# Finding the pressure that gives LaAgSb2 (P4/nmm) its target mean nearest-neighbour distance

The question for LaAgSb2 (P4/nmm) is at which pressure its mean nearest-neighbour distance reaches 2.9947 Å, within 0.0040 Å. We answer it with PET-OMAD-S calculations in UPET 0.3.1. The settings available for runs are 0, 2, 4 and 8 GPa, and only those.

Starting point: 0 GPa, which gives 3.0245 Å. So far the result is too high. We know that pressure usually brings the atoms closer together, so that points to 2 GPa as the next setting. It gives 3.0037 Å. That moved toward the target but fell short, so we push on to 8 GPa and get 2.9517 Å. Between 2 GPa and 8 GPa is where the target must be, so 4 GPa is next. That run gives 2.9832 Å. This one does not converge on a setting. The target, 2.9947 Å, lies between what 2 GPa and 4 GPa give, and both are outside the tolerance. 2 GPa comes closest with 3.0037 Å. Linear interpolation suggests about 2.9 GPa would hit it.